At which strain along [010] under uniaxial stress does the volume per atom of Ni2PdPtSi4 (Pm) reach 13.773 Å³, within 0.005 Å³? We answer this with PET-OMat-S calculations in UPET. The accessible settings are restricted to 0, +1.5, +3 and +4.5 %.

At +4.5 %, the result is 13.841 Å³. The result so far is too high. Given that stretching a crystal usually gives it more volume, +3 % is run next and yields 13.806 Å³. From a straight line through the last two points, the target lies near +1.6 %. The run at +1.5 %, closest to it, yields 13.770 Å³. This meets the target of 13.773 Å³ within tolerance, ending the search after three runs.